The question here is at which share of P replaced by As the volume per atom of ZnSiP2 (I-42d) comes to 20.28 Å³, to within 0.10 Å³. Calculations with PET-OMAD-S in UPET 0.3.1 are used to find it. We are restricted here to a fixed set of settings, namely 0, 25, 50, 75 and 100 %.

A first run at 25 % gives a value of 19.32 Å³. That lies below the target. To see which direction helps, we add a run at 0 %, and obtain 18.72 Å³.

Fitting a straight line to the last two points, we expect the target at roughly 65 %. The closest available choice, 75 %, yields 20.67 Å³. A straight line through the last two runs reaches the target at about 60 %. The nearest setting available is 50 %, which gives 19.99 Å³. The search ends without a matching setting. The settings 50 % and 75 % are neighbours, and the target of 20.28 Å³ lies between their results, but neither result falls within the tolerance. The closer of the two is 50 %, with 19.99 Å³. A straight line between the two results would reach the target at about 61 %.